The share of O replaced by P is sought at which SrCuO2 (Cmcm) has a density of states near the Fermi level of 0.204 states/eV per atom (tolerance 0.010 states/eV per atom). Runs are done with LDA in SIESTA 5.4.2. Structures used here come from an earlier relaxation with PBE. Calculations are restricted to the settings 0, 6.25, 12.5 and 25 %.

The first run, at 6.25 %, gives 0.234 states/eV per atom. This is too high, and the direction is not yet known. A second run at 25 % gives 0.285 states/eV per atom. Since the last step increased the deviation, the search switches to 0 %, which yields 0.184 states/eV per atom. No available setting meets the target. Settings 0 % and 6.25 % are adjacent and bracket 0.204 states/eV per atom, yet both miss it by more than the tolerance. Closest result: 0 %, with 0.184 states/eV per atom. A straight line between the two results crosses the target near 2.5 %.

For reference, the following table gives every run made so far, in chronological order.

<table>
<tr><th>share replaced (%)</th><th>DOS within 0.4 eV of the Fermi level (states/eV per atom)</th></tr>
<tr><td>6.25</td><td>0.234</td></tr>
<tr><td>25</td><td>0.285</td></tr>
<tr><td>0</td><td>0.184</td></tr>
</table>